Biaxial strain in the (001) plane required for a given strain normal to the plane of CsCaF3 (cubic perovskite)

Calculations with PBEsol, carried out in Quantum ESPRESSO 7.5, are used to find the biaxial strain in the (001) plane that brings the strain normal to the plane of CsCaF3 (cubic perovskite) to -0.960 %, within 0.100 %. Runs exist for -2, -1, +1 and +2 % only.

The search begins at -1 %, with a result of 0.512 %.
It is known that a crystal that is stretched in a plane usually gets thinner across it. With the current value too high, the next run uses +2 % and yields -0.932 %.
Here the result is close enough to -0.960 % to fall within the tolerance, which ends the search.